A target density of states near the Fermi level: choosing among crystals of space group I4/mmm that contain gallium

To find which of 9 crystals of space group I4/mmm that contain gallium has a density of states near the Fermi level of 0.36 states/eV per atom, within 0.01 states/eV per atom, we run PBEsol calculations in Quantum ESPRESSO 7.5 on one candidate at a time. The table below lists the volume per atom of every candidate, taken from earlier calculations.

```
candidate  volume per atom (Å³)
HfGa2Co2                   14.2
GaRu3                      13.5
TaGa3                      15.4
NbGa3                      15.4
MnGaNi2                    11.6
SrGa4                      20.5
Ga3Au                      17.2
ZrGa3                      16.8
TiGa3                      15.2
```

Earlier results show a rule for crystals of space group I4/mmm that contain gallium: if the volume per atom is larger, the density of states near the Fermi level is mostly lower. The choice follows this rule. We start with NbGa3. Its density of states near the Fermi level comes out as 0.16 states/eV per atom. Since the value is too low, the next candidate has a smaller volume per atom: GaRu3 with 13.5 Å³, giving 1.17 states/eV per atom. Draw a straight line through the last two results: it reaches the target at a volume per atom of about 15.0 Å³. Among those left, TiGa3 with 15.2 Å³ is nearest. Its result is 0.36 states/eV per atom. This crystal meets the target within the tolerance, and the search ends after three runs.